**Adjusting the biaxial strain in the (0001) plane to obtain a given in-plane stress in TiFeO3 (R3c)**

This section describes how I searched for the biaxial strain in the (0001) plane at which the in-plane stress of TiFeO3 (R3c) equals -2.612 GPa within 0.300 GPa, with calculations at the PBE level in VASP. Only -1, -0.5, +0.5 and +1 % can be used as settings.

Starting at +0.5 %, I obtain 1.387 GPa. At this point the result was too high. It is known that more stretching needs more tensile stress, so the next run used -0.5 % and gave -1.383 GPa. A linear estimate from the last two points gives about -0.94 %, so I chose the nearest available setting, -1 %. This yields -2.767 GPa. This is within the tolerance of the target, so I stopped the search here.